The task was to find the biaxial strain in the (001) plane that brought the volume per atom of MnFe2Co2Ni7 (Amm2) to 10.962 Å³, within 0.030 Å³. Calculations were done with SevenNet-0 in SevenNet. The available runs covered -3.6, -2.4, -1.2 and 0 % and no other settings.

A first run at 0 % gave 11.047 Å³.

Because stretching a crystal usually gives it more volume, and the value so far was too high, we moved to -1.2 %. It gave 10.900 Å³.

No available setting reached the target of 10.962 Å³ within the tolerance. It lay between the results for the neighbouring settings -1.2 % and 0 %, of which -1.2 % was closer at 10.900 Å³. Drawing a straight line between the two gave about -0.7 %.